**Search for the pressure that gives ZrO2 (Pca2_1) a target volume per atom**

At which pressure does ZrO2 (Pca2_1) have a volume per atom of 11.06 Å³? A deviation of up to 0.01 Å³ is accepted. The search uses PBEsol calculations run in the unnamed code. Runs are possible only at the following settings: -1, 0, 0.7 and 3 GPa.

Run 1: 0 GPa. Result: 11.22 Å³. Status: the value is too high. Known relation: pressure lowers the volume per atom. Next setting: 3 GPa. Result: 11.06 Å³. This lies within the tolerance. The search ends after two runs.